Which of 11 crystals of four elements has a volume per atom of 19.200 Å³ within 0.700 Å³? Candidates calculated in turn with PBEsol using the unnamed plane-wave code.

Known mean atomic mass for all candidates:

| candidate | structure | mean atomic mass (u) |
|---|---|---|
| GaIn3Te2S4 | Cm | 79.76 |
| Ti4Ni3PtSi4 | Pm | 56.25 |
| AlWSeS3 | Amm2 | 64.33 |
| Zr2CdPbS6 | Pmm2 | 69.44 |
| ScAl2InN4 | P3m1 | 33.72 |
| TiAlCuRh | P4mm | 60.33 |
| Cd2Hg2TeSe3 | Pm | 123.81 |
| K2TaSbO6 | Fm-3m | 47.69 |
| Al3Ga2InP6 | P31m | 43.42 |
| Ga6Sb2AsP3 | P3m1 | 69.14 |
| NiAg2Au4Pt | P4/mmm | 157.17 |

For crystals of four elements, earlier results give a trend: where the mean atomic mass is higher, the volume per atom is mostly larger. The choice of candidates follows this.

K2TaSbO6 first. Result 12.567 Å³.

This is too low, so the next candidate has a higher mean atomic mass: GaIn3Te2S4, with 79.76 u. It gives 29.598 Å³.

A line through the last two points gives mean atomic mass near 60.18 u. TiAlCuRh, at 60.33 u, is nearest. Result 13.642 Å³.

Linear estimate puts the mean atomic mass at about 67.10 u, so Ga6Sb2AsP3 (69.14 u) is next. It gives 23.234 Å³.

Estimate by straight line: mean atomic mass ≈ 65.43 u. Next AlWSeS3 (64.33 u): 19.332 Å³.

Accepted as the crystal looked for. Total: five runs.